**Finding the pressure that sets the density of Ta2NbAsO10 (Pm)**

Worked exercise: using PBE in the unnamed code, determine the pressure for which the density of Ta2NbAsO10 (Pm) equals 6.182 g/cm³ to within 0.030 g/cm³. The settings at which a run can be made are 0, 5, 10, 15 and 20 GPa, and none besides.

The first run, at 0 GPa, gives 5.997 g/cm³. As the current value is too low and pressure raises the density, the search moves to 5 GPa. This gives 6.182 g/cm³. We are within the tolerance, so the search is complete.